**Finding a crystal with a given elastic constant C33 among crystals that contain sodium**

The question here is which of 13 crystals that contain sodium has an elastic constant C33 of 89 GPa, to within 7 GPa. We calculate the elastic constant C33 for one candidate at a time with MACE-MPA-0 in MACE. We already have the mean nearest-neighbour distances of all the candidates from earlier work:

```
candidate   structure  mean nearest-neighbour distance (Å)
NaAgS          I4/mmm                               2.4972
NaTi2BiO6        P4mm                               1.9642
Na2TiMoO6      P4/mmm                               2.0567
KNa2PS4         I-42m                               2.4109
Na3PH6O7           R3                               1.4083
NaC          I4_1/acd                               1.9362
NaAuBrCl          R3m                               2.6474
NaNb2AgO6          R3                               2.0168
Na3LiNb4N8       R-3m                               2.2177
Na6BiAs        P4/mmm                               3.1776
NaAu3O2         P-3m1                               2.3124
NaLiS2           P3m1                               2.4644
NaLu2AgO4       I-4m2                               2.2526
```

The choice is guided by earlier results for crystals that contain sodium, in which candidates with a larger mean nearest-neighbour distance mostly have a lower elastic constant C33.

The first candidate is NaAu3O2, and its elastic constant C33 comes out as 18 GPa.

This is below the target, so we move to a crystal with a smaller mean nearest-neighbour distance, namely NaTi2BiO6 (1.9642 Å), which gives 34 GPa.

The value falls short of the target, which points to a smaller mean nearest-neighbour distance. The next candidate is NaC, with 1.9362 Å, giving 86 GPa.

The result meets the target of 89 GPa, so this is the crystal we wanted.